## A search of crystals of two elements for a chosen Debye temperature

The question is which of 12 crystals of two elements has a Debye temperature of 358.5 K, within 20.0 K. The Debye temperature is calculated with PET-OMat-S in UPET 0.3.1, one candidate at a time.

The following table gives, for each candidate, the volume per atom obtained in earlier calculations.

\begin{tabular}{lrr}
\hline
candidate & structure & volume per atom (Å³) \\
\hline
Fe3Te4 & C2/m & 19.9 \\
Mo3Te & Fm-3m & 16.9 \\
NiCu & P4/mmm & 11.2 \\
Ni3Pd & I4/mmm & 12.0 \\
NbGe3 & Pm-3n & 17.2 \\
NbMo2 & cubic Laves & 17.3 \\
SiGe9 & Imm2 & 23.5 \\
NiPd3 & Cu3Au type & 14.3 \\
Ni3Pd & P-6m2 & 12.1 \\
BN & wurtzite & 6.0 \\
CrN & I4/mmm & 8.8 \\
NiW & Pmm2 & 13.5 \\
\hline
\end{tabular}

Earlier results for crystals of two elements show that those with a larger volume per atom mostly have a lower Debye temperature, and this guides the choice of candidates.

1. First to be calculated is Ni3Pd (I4/mmm), which comes out at 401.9 K.
2. The value is too high, which points to a larger volume per atom. The next choice, Ni3Pd (P-6m2) at 12.1 Å³, yields 372.0 K.

The value is close enough to the target of 358.5 K, so the search ends with this crystal.